Calculations with PBE in VASP 6.6.1 are used to find the share of Br replaced by I that gives SnPbBr4 (single layer) a lattice parameter b of 8.01 Å, with a tolerance of 0.02 Å. Runs are available at 0, 50, 87.5 and 100 % and at no intermediate or further settings.

At 87.5 %, the first calculation gives 7.97 Å. The result is too low. A second run at 100 % is needed to see the direction of the change and gives 8.01 Å. Since this is close enough to 8.01 Å, the search is complete.